Among 15 crystals that contain sulfur, we searched for one with a minimum direct gap of 0.481 eV to within 0.060 eV. Each candidate was calculated in turn with LDA (VWN) as implemented in FLEUR. Before these calculations, the structures were relaxed with r2SCAN, which is a different method.

Each candidate is listed below with its known mean atomic mass.

| candidate | structure | mean atomic mass (u) |
|---|---|---|
| Na3SbS4 | I-43m | 39.87 |
| Cd4Se3S | P-43m | 89.83 |
| ZnS | zinc blende | 48.72 |
| SnS | Cmcm | 75.38 |
| CaCu2SiSeS3 | Cm | 46.30 |
| Zn3HgS4 | P3m1 | 65.62 |
| Zn2Pb2SeS3 | P3m1 | 90.04 |
| InTlS2 | P6_3/mmc | 95.83 |
| ZnHgS2 | P6_3mc | 82.52 |
| Sc2S3 | C2/m | 37.22 |
| Pb4Te2SeS | Pmm2 | 149.38 |
| Zn3HgSe2S2 | Pmm2 | 77.35 |
| KInS2 | I4/mcm | 54.51 |
| Pb2TeS | R-3m | 143.51 |
| Tl3AsS3 | R3m | 112.03 |

The search is guided by a trend seen in earlier results for crystals that contain sulfur. In these, a higher mean atomic mass is mostly accompanied by a smaller minimum direct gap.

Cd4Se3S was calculated first and gave a minimum direct gap of 0.382 eV. The value was too low. The next candidate, ZnHgS2, has a lower mean atomic mass of 82.52 u, and it gave 0.215 eV. The result for ZnHgS2 moved away from the target, against the rule of thumb. So the mean atomic mass is not all that counts. To raise the result, the next candidate needed a lower mean atomic mass. Zn3HgS4, with 65.62 u, gave 0.654 eV. A linear estimate from the last two results places the target near a mean atomic mass of 72.28 u. The closest remaining candidate is SnS (75.38 u), which gave 0.690 eV. SnS did not follow the rule of thumb, since its result lay further from the target. The mean atomic mass is thus only a partial guide. With the result above the target, we turned to Zn3HgSe2S2, whose mean atomic mass of 77.35 u is higher. It yielded 0.477 eV. It is therefore the crystal that was looked for. The search required five runs.